## Picking out one of the crystals with the hcp structure with a given maximum zone-centre phonon frequency without LO shift

Which of these 10 crystals with the hcp structure has a maximum zone-centre phonon frequency without LO shift of 193.3 cm⁻¹, give or take 6.0 cm⁻¹? We go through them one by one, computing the maximum zone-centre phonon frequency without LO shift with r2SCAN in the unnamed plane-wave code. To start with, this is the volume per atom of each candidate from earlier calculations:

| candidate | volume per atom (Å³) |
|---|---|
| Zr | 23.50 |
| Ir | 14.26 |
| Y | 33.49 |
| Mg | 22.55 |
| Pd | 14.99 |
| Lu | 29.01 |
| Al | 16.03 |
| Ta | 18.48 |
| Pb | 30.91 |
| Ru | 13.49 |

Among earlier results for crystals with the hcp structure, those with a larger volume per atom mostly have a lower maximum zone-centre phonon frequency without LO shift, so that is what guides the choice here.

Our first pick is Zr. It comes out at 144.9 cm⁻¹.

We're below the target, so we pick Ta, whose volume per atom of 18.48 Å³ is smaller. That gives 192.2 cm⁻¹.

That matches the target of 193.3 cm⁻¹, so this is the crystal the search was after.